### Finding the thickness of a film with (001) faces that gives NaClO4 (Cmcm) a set electron affinity

The question is which thickness of a film with (001) faces brings the electron affinity of NaClO4 (Cmcm) to 1.985 eV, within 0.009 eV. Each run uses PBEsol in GPAW 26.7.0. Available settings for runs: 3.6, 7.1, 10.7 and 14.2 Å, and none in between.

Starting at 3.6 Å gives 1.812 eV. The first run sat at the edge of the settings and fell short. Only one side is left to try. 10.7 Å comes next and yields 1.937 eV. Not far enough yet. Continuing to 14.2 Å gives 1.985 eV. The result lies within tolerance, and the search is complete after three runs.